Using vdW-DF-C09 in SIESTA 5.4.2, we calculate the effective electron mass of 14 crystals that contain scandium one by one until we find an effective electron mass of 1.32 mₑ within 0.04 mₑ. From earlier calculations we have the following values of band gap for the candidates.

| candidate | structure | band gap (eV) |
|---|---|---|
| Sc2GeSb2Se7 | P-3m1 | 0.481 |
| ScTaO4 | Pc | 3.064 |
| ScGe2SbS5 | P3m1 | 0.631 |
| ScGe2SbSe5 | P3m1 | 0.582 |
| ScGe2SbTe5 | P3m1 | 0.351 |
| Sc2Zn2S5 | P-3m1 | 1.232 |
| ScAlN2 | P4/mmm | 0.642 |
| ScNbP2I2 | Pm | 0.533 |
| LaYScAlO6 | R3 | 4.526 |
| MgSc2SiO6 | P-6m2 | 1.946 |
| ScSb3Te5Se | Pm | 0.471 |
| ScGaO3 | R3c | 3.661 |
| ScAlIn2O6 | R3 | 2.482 |
| ScAlBi2O6 | R3 | 1.707 |

For crystals that contain scandium, earlier results suggest a simple rule: a larger band gap usually means a larger effective electron mass. We let this rule steer the search.

1. Our first candidate, ScGe2SbTe5, gives 0.23 mₑ.
2. With the value too low, the next choice is ScTaO4, which has a larger band gap of 3.064 eV and gives 1.34 mₑ.

This is within the tolerance: ScTaO4, with 1.34 mₑ, is the crystal we were looking for.